# Matching a target minimum direct gap in Ga2AsP (P-4m2) by varying the biaxial strain in the (001) plane

We want to find the biaxial strain in the (001) plane at which Ga2AsP (P-4m2) has a minimum direct gap of 0.331 eV, allowing a tolerance of 0.020 eV. The calculations use LDA in FLEUR MaX-R8.1. The crystal structures used here had been relaxed beforehand with PBE. We were able to run the calculations at 0, +1, +2 and +3 %, and at no other settings.

The initial setting is +1 %, and it gives 0.474 eV. That result is too high. To see which direction lowers it, a second run is made at +2 %, giving 0.323 eV. Since this matches the target of 0.331 eV within the tolerance, no further runs are needed. An interpolation between the calculated points places the exact value of 0.331 eV near +1.95 %.